## Finding the pressure at which MgGeN2 (P3m1) reaches a target band gap

To find the pressure that brings the band gap of MgGeN2 (P3m1) to 0.32 eV (tolerance 0.01 eV), we ran a series of PBEsol calculations in VASP. Only the settings 0, 2, 4, 6 and 8 GPa are accessible in the present set of runs.

Our initial setting of 2 GPa gives 0.26 eV. Being too low, the result alone does not indicate the way to go, so we tried 4 GPa next and obtained 0.32 eV. This lies within the tolerance, and the search for 0.32 eV ended after two runs.